### The biaxial strain in the (0001) plane at which WMoN2 (P3m1) reaches a given volume per atom

The question here is what biaxial strain in the (0001) plane brings the volume per atom of WMoN2 (P3m1) to 10.375 Å³, within 0.030 Å³. Runs with PBE in the unnamed plane-wave code are used to find it. Within this data set, results can only be looked up at -2, -1, 0, +1 and +2 %.

The first run, at 0 %, gives 10.179 Å³. So far the value is too low. It is known that stretching a crystal usually gives it more volume. This points to +1 % as the next setting, and the run there gives 10.318 Å³.

The direction was right, but the step was too short. The next run, at +2 %, gives 10.455 Å³. The results for +1 % and +2 % bracket the target of 10.375 Å³. These are neighbouring settings, and neither gives a result inside the tolerance. The best available is +1 %, which gives 10.318 Å³. Drawing a straight line between the two results, the target would be reached at about +1.4 %.